**Finding the pressure at which Pb (fcc) reaches a target linear thermal expansion coefficient at 300 K**

For Pb (fcc), the question was which pressure would bring the linear thermal expansion coefficient at 300 K to 18.5 ×10⁻⁶/K, within 0.4 ×10⁻⁶/K. Runs with PBEsol in VASP were made to settle it. Runs could be carried out only at 0, 1, 2 and 4 GPa, so the search was restricted to these settings.

A first run was made at 1 GPa. It gave 20.7 ×10⁻⁶/K. Too high, but one run alone did not reveal which way to move. A run at 2 GPa followed and gave 18.7 ×10⁻⁶/K. With the result inside the tolerance around the target of 18.5 ×10⁻⁶/K, the search finished after two runs.